The question here is at which biaxial strain in the (10-10) plane the band gap of ZnHgS2 (P3m1) reaches 0.556 eV, within 0.003 eV. I answered it with PBE calculations in GPAW. I should mention that the geometries were relaxed with PBEsol before these calculations were done. Keep in mind that we can run it at -1, -0.5, 0, +0.5 and +1 %, and at no other setting.

The first run, at 0 %, gave 0.549 eV. This is below the target, but a single run doesn't show which way to move. A second run at +1 % gave 0.469 eV. That step went the wrong way, so the next run was at -0.5 %, on the other side. It gave 0.557 eV. That meets the target within the tolerance, so there was no need to go further. In all, the search used three runs. Between the runs, an interpolation puts exactly 0.556 eV at about -0.438 %.